Using VASP with r2SCAN, the effective electron mass was computed candidate by candidate to find which of 9 crystals of space group Cm that contain bromine comes to 0.37 mₑ within 0.02 mₑ. Each candidate's band gap has been obtained in earlier calculations. The values are summarised in the following table.

\begin{tabular}{lr}
\hline
candidate & band gap (eV) \\
\hline
In4Br3Cl & 1.3 \\
Cd2Bi2S4IBr & 2.1 \\
BaMgBr2F2 & 4.6 \\
CsGeBr2Cl & 1.6 \\
Ca4I5Br3 & 4.0 \\
Ca4IBr7 & 4.5 \\
Sr4IBr7 & 4.7 \\
Mg4IBr7 & 3.7 \\
CsGeBrCl2 & 1.7 \\
\hline
\end{tabular}

Since, for crystals of space group Cm that contain bromine, a larger band gap has mostly been found together with a larger effective electron mass, this trend served as a guide for the choice. First in line is BaMgBr2F2, yielding 0.91 mₑ. Too high. A crystal with a smaller band gap is chosen, CsGeBr2Cl (1.6 eV), and gives 0.25 mₑ. A straight line through the last two results puts the target at a band gap of about 2.1 eV. Of the remaining candidates, Cd2Bi2S4IBr comes nearest (2.1 eV) and gives 0.35 mₑ. This matches 0.37 mₑ within the tolerance, and the search ends with this crystal.